We want to find the strain along [1-100] under uniaxial stress at which the mean nearest-neighbour distance of BP (P6_3/mmc) comes to 1.8577 Å, to within 0.0008 Å, using rev-vdW-DF2 calculations in VASP. We can run the calculation at -1, -0.5, 0, +0.5 and +1 %, but not at settings between these values.

The search begins at -0.5 %, with a result of 1.8472 Å.

Our current value was too low. Physics helps here: stretching a crystal usually moves its atoms apart. That fixes the side of the next setting, 0 %, and the run there gave 1.8533 Å.

A straight line through the last two runs reaches the target at about +0.36 %. The nearest setting available is +0.5 %, and it gives 1.8553 Å.

The last two runs define a straight line that crosses the target at about +1.10 %. At +1 %, the closest setting we can use, the result is 1.8573 Å.

That meets the target of 1.8577 Å within the tolerance, which ends the search after four runs.